The task is to find, among 12 crystals that contain magnesium, a crystal whose effective electron mass is 0.332 mₑ. A deviation of 0.010 mₑ is allowed. The calculations use r2SCAN in VASP 6.6.1, one crystal after another.

The table lists the band gap for each candidate. These values come from earlier calculations.

```
candidate            band gap (eV)
MgCdHg2Se4 (Pmm2)            0.575
Mg5ZnS6 (C2/m)               2.391
Mg2Zn3Cd2HgTe8 (Cm)          1.365
Mg4ZnCdTe6 (Cm)              2.342
Mg2ZrTiO6 (P4/mmm)           1.256
MgSc2SnO6 (Imm2)             2.141
Mg2P2O7 (C2/m)               6.382
Mg4Te3Se (P-4m2)             2.784
Cs3MgBr5 (I4/mcm)            4.569
Mg2ZnHgTe3S (Pmm2)           1.028
MgCd3S4 (Amm2)               1.984
MgAlGaO4 (R3m)               3.680
```

Among crystals that contain magnesium, a larger band gap mostly goes with a larger effective electron mass. This is known from earlier results, and it guides our choice.

First we calculate Mg2Zn3Cd2HgTe8. This gives 0.120 mₑ. The value falls short of the target. Next is MgAlGaO4, with a larger band gap, namely 3.680 eV. The calculation gives 0.336 mₑ. This is the crystal sought. We found it after two runs.